# Matching a target band gap among crystals that contain zinc

Among 11 crystals that contain zinc, which one reaches a band gap of 1.2 eV, within 0.1 eV? Calculations with PBE in CP2K go through them one at a time. The geometries come from an earlier relaxation with r2SCAN. For every candidate, the mean atomic mass is known in advance, as the table shows.

| candidate | structure | mean atomic mass (u) |
|---|---|---|
| ZnSn2O3 | P-3m1 | 58.5 |
| ZnPbSe2 | I4/mcm | 107.6 |
| NaZnF3 | Pnma | 29.1 |
| Mg3Zn3Al4N8 | C2 | 27.2 |
| TiZnAg2 | Heusler | 82.2 |
| Mg3Zn3In4N8 | C2 | 46.7 |
| ZnGeO2 | R-3m | 42.5 |
| La2TiZnO6 | R-3 | 48.7 |
| Ti2ZnGeO6 | R3 | 33.0 |
| CdZnS2 | P3m1 | 60.5 |
| Mg2ZnO3 | P-3m1 | 27.0 |

The choice is guided by a trend seen earlier for crystals that contain zinc: those with a higher mean atomic mass tend to have a smaller band gap.

We start with La2TiZnO6. Its band gap comes out at 3.1 eV.

That is too high, so a crystal with a higher mean atomic mass is next: TiZnAg2, whose mean atomic mass is 82.2 u. It gives 0.0 eV.

Using a linear estimate, a mean atomic mass of about 69.2 u should hit the target. The best match left is CdZnS2, with 60.5 u, and its result is 1.2 eV.

So CdZnS2 is the match, at 1.2 eV, found after three runs.